Calculations with PBEsol in GPAW, one candidate at a time, should find which of 13 crystals that contain selenium has a Young's modulus of 46 GPa within 4 GPa. We know the volume per atom of each candidate from earlier calculations, and the table shows these values.

| candidate | volume per atom (Å³) |
|---|---|
| GeSn2Te2Se (P3m1) | 27.660 |
| Zn3Cd3Se5S (P3m1) | 24.544 |
| Ge4SeS3 (Pm-3m) | 19.626 |
| Hg4TeSe3 (Pmm2) | 30.366 |
| MgPb2SeS2 (I4/mmm) | 24.028 |
| CsKMgSe2 (P-4m2) | 33.458 |
| Zn2Cd2SeS3 (P3m1) | 22.653 |
| NaLiCu2Se2 (P4mm) | 17.320 |
| Cd4TeSe2S (Pm) | 28.457 |
| ZnCdSe2 (P-4m2) | 25.044 |
| ZnIn2Se2S2 (Cmm2) | 24.841 |
| OsTeSe (Pmn2_1) | 20.357 |
| Ca4TeSe3 (Pm-3m) | 26.927 |

The choice follows a trend from earlier results for crystals that contain selenium: those with a larger volume per atom mostly have a lower Young's modulus. We begin with Ca4TeSe3 and obtain 78 GPa. This is too high, so the next candidate has a larger volume per atom: Hg4TeSe3, with 30.366 Å³. It gives 38 GPa. A linear estimate gives a volume per atom of about 29.678 Å³. Cd4TeSe2S comes nearest among the remaining candidates, with 28.457 Å³, and its result is 43 GPa. That matches the target of 46 GPa, and the search stops after three runs.